## Share of S replaced by Se needed for a given lattice parameter a in SrS (rock salt)

Which share of S replaced by Se gives SrS (rock salt) a lattice parameter a of 6.086 Å, within 0.010 Å? Runs with SevenNet-l3i5+D3(BJ) in SevenNet settle it. The available settings are 0, 25, 50, 75 and 100 %, and no others can be run.

First run: 50 %, result 6.110 Å.

Too high. One point gives no direction, so the next run is at 25 %, with 6.051 Å.

The search ends without a match. The target of 6.086 Å falls between the results for 25 % and 50 %, which are adjacent settings, and both miss the tolerance. 50 % comes closest at 6.110 Å. Linear interpolation puts the target near 40 %.